Problem: from 9 crystals that contain lead, find a crystal with a bulk modulus of 85.7 GPa (tolerance 2.0 GPa). The bulk modulus is computed with PET-OMat-S in UPET for one candidate at a time. For each candidate, the table lists the mean nearest-neighbour distance obtained in earlier calculations.

```
candidate	structure	mean nearest-neighbour distance (Å)
Si6Ge7Pb2C	P3m1	2.379
MgPb3Se4	Pm-3m	3.045
Y2Zn4CoPb4	Pmm2	2.881
SnPb3Te4	Cmmm	3.249
EuPbTe2	R-3m	3.293
Si5PbC6	P3m1	1.912
MgPbSeS	Pmm2	2.664
Si9Pb	I-4	2.396
Mg2Hg2Ge3PbAs8	C2	2.540
```

For crystals that contain lead, earlier results suggest that a larger mean nearest-neighbour distance usually comes with a lower bulk modulus, so the choice follows that trend.

The first candidate is Mg2Hg2Ge3PbAs8. Its bulk modulus comes out as 47.4 GPa.

This is too low, so a crystal with a smaller mean nearest-neighbour distance is taken next: Si5PbC6, with 1.912 Å. It gives 172.7 GPa.

A linear estimate places the target near a mean nearest-neighbour distance of 2.348 Å. The next candidate is Si6Ge7Pb2C (2.379 Å), the closest of those remaining, with a result of 61.3 GPa.

Taken together, the results so far and the rule that guided the search place the wanted crystal at a mean nearest-neighbour distance between 1.912 Å and 2.379 Å. None of the untried candidates falls in that range, so the search ends without a match. The closest result was that of Si6Ge7Pb2C, at 61.3 GPa.